Aim: to find the biaxial strain in the (0001) plane at which the density of AlNi (R-3m) reaches 5.488 g/cm³, within 0.020 g/cm³. Method: PBEsol calculations in Quantum ESPRESSO 7.5. The available settings are limited to 0, +1.5, +3 and +4.5 %, and each run uses one of these.

At 0 % the first result is 5.836 g/cm³. The current result is too high. It is known that stretching a crystal usually lowers its density, so the search moves to +3 %, where the value is 5.595 g/cm³. On a linear estimate the target lies at about +4.3 %. Of the settings available, +4.5 % is nearest. It gives 5.479 g/cm³. The result agrees with the target of 5.488 g/cm³ to within the tolerance, so the search is complete after three runs.